## Finding the biaxial strain in the (001) plane for a set band gap in SiPb2Se4 (P2_1/c)

This entry finds the biaxial strain in the (001) plane at which the band gap of SiPb2Se4 (P2_1/c) reaches 1.749 eV, within 0.010 eV. Calculations with r2SCAN in VASP supply each value. The crystal structures come from an earlier relaxation with a different method, PBEsol. Only the settings -1.5, -0.75, 0, +0.75 and +1.5 % are available for this search.

The search begins at −1.5 %, which yields 1.676 eV. The opening run takes the outermost setting and falls short of the target. No setting lies further out, so the next candidate is 0 %. It gives 1.831 eV.

A linear estimate from the last two runs puts the target near −0.79 %. The run at −0.75 %, the closest setting available, gives 1.755 eV. This lies within the tolerance, so the search stops here.